The question here is the biaxial strain in the (100) plane at which SnO2 (rutile) attains a c-axis lattice thermal conductivity at 300 K of 53 W/(m K), within 1 W/(m K), and it is answered by calculations with r2SCAN in VASP. Runs could be performed at -0.75, 0, +0.75 and +1.5 % and at no other settings.

A first calculation at 0 % gives 61 W/(m K).

The value exceeds the target, and with only one run the direction is unknown. A second run at -0.75 % gives 63 W/(m K).

Going the other way to +0.75 % gives 57 W/(m K), since the last step led away from the target.

A straight line through the last two runs reaches the target at about +1.75 %. The nearest available setting is +1.5 %, which gives 52 W/(m K).

That result is within the tolerance, and no further runs were needed.